At which biaxial strain in the (001) plane does the in-plane stress of AlGa3SbAs2P (Pm) come to 1.96 GPa, within 0.20 GPa? We answered this with PET-MAD-S 1.6+D3(BJ) calculations in UPET. Only -1.5, -0.75, +0.75 and +1.5 % are available as settings for the runs.

The first run, at +0.75 %, gives 1.04 GPa. It is known that more stretching needs more tensile stress. The result so far was too low, so the next setting was +1.5 %. This gave 2.06 GPa.

The target was 1.96 GPa, and this result is within the tolerance. The search ended after two runs. By interpolation, the value would be exactly 1.96 GPa at about +1.426 %.